The question is which of 8 crystals of space group P3m1 has a maximum zone-centre phonon frequency without LO shift within 20 cm⁻¹ of 254 cm⁻¹. PET-OMat-S calculations in UPET 0.3.1 are done for one candidate at a time. For all candidates the mean atomic mass is known in advance. The values are:

| candidate | mean atomic mass (u) |
|---|---|
| Hg6Te2SeS3 | 136.16 |
| ZrMoCN | 53.30 |
| Zn8Se3S5 | 57.52 |
| Al6AsN5 | 25.57 |
| In2CoNi2 | 81.19 |
| TaNb3Mo2C3 | 76.40 |
| In2NiAu | 121.33 |
| Zn3Cd5SeS7 | 66.35 |

The choice was guided by earlier results for crystals of space group P3m1, in which a higher mean atomic mass mostly comes with a lower maximum zone-centre phonon frequency without LO shift.

The first candidate is In2NiAu, with a maximum zone-centre phonon frequency without LO shift of 209 cm⁻¹.

The result is too low, so a crystal with a lower mean atomic mass is chosen next: In2CoNi2, with 81.19 u. It gives 252 cm⁻¹.

The result matches the target of 254 cm⁻¹, so this is the crystal sought. The search took two runs.